The following runs, performed with LDA in VASP 6.6.1, seek the biaxial strain in the (001) plane that brings the mean nearest-neighbour distance of CoNiSiGe (Pm) to 2.2767 Å, with a tolerance of 0.0009 Å. Calculations are available only at the following settings: -1, 0, +1 and +2 %.

Starting at 0 %, the value obtained is 2.2655 Å.

So far the result is too low. It is known that stretching a crystal usually moves its atoms apart. The search therefore moves to +1 %, which yields 2.2714 Å.

From the last two runs, a linear estimate puts the target at about +1.9 %. Of the settings available, +2 % lies closest, and there the result is 2.2772 Å.

This lies within the tolerance around the target of 2.2767 Å, and the search ends after three runs.

The following table records every run discussed here, in the sequence of execution.

```
strain (%),mean nearest-neighbour distance (Å)
0,2.2655
1,2.2714
2,2.2772
```